# A crystal with a chosen band gap, picked from crystals of space group P-42m

Among 12 crystals of space group P-42m, which one has a band gap of 4.29 eV, within 0.10 eV? PBEsol0 calculations in VASP 6.6.1 are run for one candidate at a time. Relaxation of the structures was done earlier, with PBEsol.

The mean atomic mass of each candidate is already known:

| candidate | mean atomic mass (u) |
|---|---|
| ScGaB2N4 | 24.0 |
| AlGaIn2Sb4 | 101.7 |
| Al4SbAs2P | 51.3 |
| Al4Sb2AsP | 57.2 |
| Li8SO3 | 11.3 |
| ScAl2GaN4 | 28.1 |
| Cu8SO3 | 49.0 |
| Y2ScGaN4 | 43.6 |
| Ag8SO3 | 78.6 |
| ScGaIn2N4 | 50.0 |
| ZrHf2TiO8 | 52.0 |
| Au8SO3 | 138.0 |

For crystals of space group P-42m, earlier results indicate that the band gap is mostly smaller where the mean atomic mass is higher. The search uses this to decide which candidate to try.

1. The first candidate is Au8SO3. Its band gap is 2.33 eV.
2. Too low, so the search moves to a lower mean atomic mass. Ag8SO3 has 78.6 u and gives 2.12 eV.
3. For Ag8SO3, the value moved the wrong way. The mean atomic mass is not the only factor. The search goes on. Being below the target, this points to a crystal with a lower mean atomic mass, and ScGaB2N4, at 24.0 u, yields 4.26 eV.

This is the crystal searched for. The search ends.